## Tuning the density of TaNi3 (Pmmn) by strain along [001] under uniaxial stress

Which strain along [001] under uniaxial stress gives TaNi3 (Pmmn) a density of 12.18 g/cm³, within 0.01 g/cm³? Runs with PET-OMat-S in UPET 0.3.1 settle it. Only -3.6, -2.4, -1.2 and 0 % are available as settings for the runs.

The first run, at 0 %, gives 12.07 g/cm³.

So far the result is too low, and stretching a crystal usually lowers its density. The search therefore moves to -2.4 % and obtains 12.18 g/cm³. The result is close enough to 12.18 g/cm³, and the search ends here.